For Sn (diamond), we look for the biaxial strain in the (001) plane that brings the volume per atom to 35.02 Å³, to within 0.06 Å³, using r2SCAN calculations in VASP. For this, the options are -3, -2, -1 and 0 %, with nothing outside that list.

At 0 %, the first result is 35.42 Å³.
The current value is too high. It is known that stretching a crystal usually gives it more volume, so -1 % is the sensible next setting. It gives 35.04 Å³.
Close enough to 35.02 Å³, so no further runs are needed.